The task is to find, among 12 crystals that contain phosphorus, one with an elastic constant C11 of 90.43 GPa, within 4.00 GPa. Candidates are calculated one after another with PET-OMAD-S in UPET. From earlier calculations we already know the formation energy of every candidate, as the following table shows.

| candidate | structure | formation energy (eV/atom) |
|---|---|---|
| CuGeP2 | I-42d | -0.05 |
| BaCd2P2 | P-3m1 | -0.60 |
| Al8AsP7 | R3m | -0.55 |
| AlBPN | R3m | -0.81 |
| Al3GaP4 | P-43m | -0.52 |
| Zr3Si3P8 | P-6 | -0.23 |
| Al2InAs2P | P3m1 | -0.36 |
| Al2GaAsP2 | I-4m2 | -0.46 |
| SiP2 | Pa-3 | -0.20 |
| In5SbAs2P2 | R3m | -0.15 |
| SrCuP | P6_3/mmc | -0.85 |
| In3AsP2 | I-4m2 | -0.20 |

Earlier results for crystals that contain phosphorus show that those with a higher formation energy mostly have a lower elastic constant C11, and we use this to guide the choice. Al3GaP4 is the first candidate. Its result is 120.55 GPa. The result is too high. Going to a higher formation energy leads us to Al2InAs2P (formation energy -0.36 eV/atom), with a result of 117.84 GPa. Since the result is above the target, the next candidate should have a higher formation energy. We choose Zr3Si3P8 (-0.23 eV/atom), which gives 112.58 GPa. The result lies above the target, so we pick In5SbAs2P2, whose formation energy of -0.15 eV/atom is higher. Its result is 89.85 GPa. This crystal therefore meets the target of 90.43 GPa, and the search is complete.